The question is which of 12 crystals that contain lead has a volume per atom of 14.2 Å³, within 0.6 Å³. The volume per atom is calculated with PBEsol in the unnamed plane-wave code, one candidate at a time. For each candidate, the mean atomic mass is already known. It is given below.

| candidate | structure | mean atomic mass (u) |
|---|---|---|
| VPbN2F2 | Pm | 54.0 |
| NiPbO2 | Cmcm | 74.5 |
| SiSnPb8 | Cm | 180.4 |
| MgPb3Te2Se2 | R3m | 132.4 |
| WPbO5 | Amm2 | 67.3 |
| TiNbPb2O6 | Pmm2 | 65.1 |
| SnPb3S4 | C2/m | 108.6 |
| In3Ru2Pb | Pmna | 125.6 |
| RuPbBi2O6 | Pmm2 | 82.2 |
| MgSn2Pb2Se5 | Imm2 | 107.1 |
| SrPbO2 | P4/mmm | 81.7 |
| Pb8Te4SeS3 | I4/mmm | 146.4 |

Among crystals that contain lead, a higher mean atomic mass mostly goes with a larger volume per atom. Earlier results show this. The search uses it as a guide. TiNbPb2O6 is calculated first. It gives 12.7 Å³. The last result is too low. A crystal with a higher mean atomic mass is next. This is NiPbO2, with a mean atomic mass of 74.5 u. It gives 14.6 Å³. The condition is fulfilled by this crystal. No further candidates are examined.